# Adjusting biaxial strain in the (001) plane to reach a set density for CrMoGe2S2 (P2/m)

Task: find the biaxial strain in the (001) plane at which the density of CrMoGe2S2 (P2/m) reaches 5.497 g/cm³, within 0.020 g/cm³. Calculations use PET-OMat-S in UPET. The search is confined to -3, -1.5, 0, +1.5 and +3 %, since runs are possible at these settings only.

The first run, at 0 %, gives 5.609 g/cm³. Status: the value is too high. It is known that stretching a crystal usually lowers its density. Setting +3 % lies on the side this indicates, and its result is 5.428 g/cm³. A straight line through the two latest points meets the target near +1.9 %, so +1.5 % is chosen. Result: 5.509 g/cm³. That meets the target of 5.497 g/cm³ within the set tolerance, so no further runs are needed.